Task: find the pressure at which the lattice parameter c of GaAlP2 (P3m1) reaches 6.1836 Å, within 0.0200 Å. Calculations with LDA in SIESTA answer this. Runs are possible only at 0, 5, 10 and 20 GPa.

The first run, at 0 GPa, gives 6.3147 Å.

The value so far is too high. Since pressure usually shortens the lattice parameters, the next setting is 10 GPa. It gives 6.1302 Å.

The last two results, joined by a straight line, point to about 7.1 GPa. At 5 GPa, the closest setting, the value is 6.2125 Å.

With 5 GPa and 10 GPa adjacent and the target of 6.1836 Å between their results, the search can go no further. Each misses the tolerance. The closer one is 5 GPa, giving 6.2125 Å. A line through both results meets the target at about 6.8 GPa.